From 9 crystals that contain cadmium, find one with a Debye temperature of 178.54 K, to within 10.00 K. Candidates are calculated singly with SevenNet-0 in SevenNet. From earlier calculations, the candidates have the mean nearest-neighbour distances shown in the table.

| candidate | mean nearest-neighbour distance (Å) |
|---|---|
| CdF2 (fluorite) | 2.3743 |
| MgAl3GaCdO8 (R3m) | 1.9644 |
| ZnCd3HgTe4Se (C222) | 2.7390 |
| MgCdNF (P3m1) | 2.0691 |
| HfCdSi2O7 (C2) | 1.7312 |
| ZnCd2TeSeS (Pmm2) | 2.5850 |
| GaCdCuS3 (Cc) | 2.3381 |
| Mg3CdH6F2 (Amm2) | 1.9292 |
| ZnBe2Cd2Te5 (R3m) | 2.5757 |

Guide for the choice: in earlier results for crystals that contain cadmium, the Debye temperature is mostly lower where the mean nearest-neighbour distance is larger.

Candidate one, MgAl3GaCdO8, has a Debye temperature of 564.01 K. Too high. Next is ZnCd3HgTe4Se, chosen for its larger mean nearest-neighbour distance of 2.7390 Å, and it gives 140.23 K. The straight line through the last two points meets the target at a mean nearest-neighbour distance near 2.6690 Å. The candidate closest to this is ZnCd2TeSeS (2.5850 Å): 179.78 K. Here the crystal meets the target of 178.54 K, and no further candidates need checking.